A screen of crystals of space group R3m for a chosen effective hole mass

The question was which of 8 crystals of space group R3m had an effective hole mass of 0.62 mₑ, within 0.02 mₑ. We calculated the effective hole mass one candidate at a time, with MS2 in VASP. The geometries came from an earlier relaxation with PBE+D3(BJ). The table shows the band gap of the candidates, as found in earlier calculations.

```
candidate  band gap (eV)
WS2                  1.0
ScBiTe2Se            0.4
ScSbTeSe2            1.1
BiSbTeSe2            0.4
SbAsTeSe2            0.4
ZnPbSe2              0.8
GaInSe2              0.7
LuAgNF               0.6
```

We relied on a trend seen in crystals of space group R3m. Where the band gap was larger, the effective hole mass was mostly larger too. The next candidate was picked on that basis.

The first candidate was GaInSe2. Its effective hole mass came out as 0.21 mₑ.

That was too low. So a crystal with a larger band gap came next: ZnPbSe2, with 0.8 eV. It gave 0.42 mₑ.

Too low. The next candidate needed a larger band gap. WS2 had 1.0 eV and gave 0.62 mₑ.

This was the crystal we were looking for. The search stopped.